## Screening crystals that contain lithium for a chosen Young's modulus

The question here is which of 11 crystals that contain lithium has a Young's modulus of 169.4 GPa, within 5.0 GPa. We calculate the Young's modulus one candidate at a time with PET-OMat-S in UPET.

Here is the mean nearest-neighbour distance for each candidate, known from earlier calculations:

```
candidate      structure  mean nearest-neighbour distance (Å)
Ca2LiMg2B3N6        Fmmm                                1.709
LiBiS2              R-3m                                2.767
LiHf2FeO6             R3                                2.038
Li2InPd            F-43m                                2.775
Li4AgCl5            Immm                                2.561
Li2MgMnPd4          R-3m                                2.630
Li2Cr3SeO8          R-3m                                1.971
Li2MnAlO4         Pmn2_1                                1.833
Li2VSbO6            P4/m                                1.991
Sr2Ca2LiGaAs4         Cm                                2.740
LiMg3Ag4           Im-3m                                2.861
```

Earlier results for crystals that contain lithium show that those with a larger mean nearest-neighbour distance mostly have a lower Young's modulus, and we use this to guide the choice. We begin with LiBiS2. The calculation gives 58.1 GPa. As the result falls short of the target, LiHf2FeO6, with a smaller mean nearest-neighbour distance of 2.038 Å, is calculated next and gives 172.3 GPa. That settles it: this is the crystal we were looking for, found after two runs.